**Finding the biaxial strain in the (001) plane that gives AlSb (zinc blende) its target density**

This search fixes the biaxial strain in the (001) plane for which AlSb (zinc blende) reaches a density of 4.384 g/cm³, give or take 0.005 g/cm³. Calculations: PBEsol+D3(BJ)-ATM, the unnamed code. The only settings we can calculate are -0.8, 0, +0.8 and +1.6 %.

We start at 0 % and get 4.352 g/cm³. So far the value is too low, and stretching a crystal usually lowers its density. This points to −0.8 % as the next setting. It gives 4.386 g/cm³. The value is close enough to 4.384 g/cm³, so the search closes after two runs.